At which thickness of a film with (11-20) faces does the ionisation energy of Cs2O (R-3m) equal 2.227 eV, within 0.002 eV? PBEsol calculations in VASP are used to answer this. Runs are available at 6.2, 10.3, 14.4 and 18.6 Å and at no intermediate or further settings.

Starting at 14.4 Å, the calculated value is 2.232 eV.

Because the value is too high and one point does not give the direction, the next run is at 18.6 Å. The result is 2.227 eV. This is within the tolerance, so the search ends after two runs.